One at a time, 13 crystals of space group P3m1 that contain sulfur are calculated with r2SCAN in GPAW until one gives an effective hole mass of 0.51 mₑ within 0.01 mₑ. Geometry relaxation had been carried out with PBEsol before these calculations. As a starting point, the table below gives the band gap of each candidate from earlier calculations.

| candidate | band gap (eV) |
|---|---|
| BeCd3Se2S2 | 1.4 |
| Cd4SeS3 | 1.2 |
| Zn2HgTeS2 | 0.3 |
| Pb4TeSeS2 | 1.1 |
| MgZn2TeS2 | 1.0 |
| Mg3Zn2CdS6 | 2.6 |
| Cd3PbSeS3 | 1.5 |
| Zn4SeS3 | 2.2 |
| Zn2TeS | 0.8 |
| MgCd3Se2S2 | 1.5 |
| BeCd3SeS3 | 1.5 |
| Mg4TeSeS2 | 2.1 |
| Zn2CdTeS2 | 0.7 |

Within crystals of space group P3m1 that contain sulfur, previous results link a larger band gap mostly to a larger effective hole mass. The next candidate is chosen with this in mind.

1. For Zn2TeS, the first candidate, the calculated effective hole mass is 0.30 mₑ.
2. Since the value is too low, Mg4TeSeS2 is tried next, having a larger band gap of 2.1 eV. It yields 0.51 mₑ.

Matching the target of 0.51 mₑ, this crystal is the one sought, found after two runs.